# Search for the thickness of a hydrogen-capped film with (110) faces that gives SnC (zinc blende) a target ionisation energy

The thickness of a hydrogen-capped film with (110) faces is to be found at which SnC (zinc blende) has an ionisation energy of 5.505 eV, within 0.030 eV. Calculations are done with HSE06@PBE in GPAW. A separate PBE relaxation preceded these calculations. Calculations are possible at 3.6, 5.4, 7.2 and 9 Å and at no other setting.

A first run at 9 Å gives 4.967 eV.

The result from the first run, made at one end of the settings, is too low. The search is thus confined to one side, and 5.4 Å follows. The value obtained is 5.175 eV.

Not far enough yet. Continuing in the same direction, the run at 3.6 Å gives 5.523 eV.

The target of 5.505 eV is met within the tolerance. The search is complete after three runs.